Which of 14 silicon vacancies in crystals that contain carbon has a defect formation energy of 5.02 eV, within 0.20 eV? The defect formation energy is calculated with SevenNet-l3i5 in SevenNet 0.13.0, one candidate at a time. For each candidate, the maximum shift of a host atom from earlier calculations is:

```
candidate,crystal structure,defect,max. shift of a host atom (Å)
Si5SnC6,P3m1,"Si vacancy (site 4 of 5), cell of 47 atoms",0.4
ZrSiC2,R3m,"Si vacancy, cell of 27 atoms",0.7
SiC,wurtzite,"Si vacancy, cell of 47 atoms",0.2
NbSiC2,R3m,"Si vacancy, cell of 27 atoms",0.5
Si6GeSn2C7,P3m1,"Si vacancy (site 1 of 6), cell of 47 atoms",0.4
TiSi5C6,P3m1,"Si vacancy (site 1 of 5), cell of 47 atoms",0.3
Si4Ge2SnC3,Cm,"Si vacancy (site 2 of 4), cell of 29 atoms",2.8
TaSi4C5,P3m1,"Si vacancy (site 2 of 4), cell of 39 atoms",0.2
Si4Ge3C,R3m,"Si vacancy (site 2 of 4), cell of 31 atoms",0.4
Si7C,Amm2,"Si vacancy (site 2 of 5), cell of 31 atoms",0.5
ThFe2SiC,Cmcm,"Si vacancy, cell of 29 atoms",0.2
Si9C,R3m,"Si vacancy (site 6 of 9), cell of 39 atoms",1.0
VSiC2,P3m1,"Si vacancy (site 2 of 2), cell of 31 atoms",0.6
Si4Ge3Sn4C5,Pm,"Si vacancy (site 2 of 4), cell of 31 atoms",2.4
```

Earlier results for silicon vacancies in crystals that contain carbon show that a larger maximum shift of a host atom mostly goes with a lower defect formation energy. This guides the choice of candidates. First candidate: the Si vacancy in SiC. Its defect formation energy comes out as 6.50 eV. This is too high, so the next candidate has a larger maximum shift of a host atom: the Si vacancy in ZrSiC2, with 0.7 Å. It gives 5.10 eV. This is within the tolerance, and the search stops at this crystal after two runs.